Thickness of a film with (100) faces needed for a chosen surface energy in NbWSi4 (C2/m)

This search finds the thickness of a film with (100) faces for which the surface energy of NbWSi4 (C2/m) equals 2.023 J/m² within 0.004 J/m². Calculations: PET-MAD-S 1.6, UPET. The search is limited to 4, 8, 12 and 16 Å. Runs at other settings are not possible.

We start at 12 Å. The result is 2.030 J/m². The value is too high, but the direction is not yet known. A second run at 16 Å gives 2.034 J/m². The last step went the wrong way. We go to the other side, to 8 Å, and get 2.020 J/m². This is within the tolerance, so the search ends.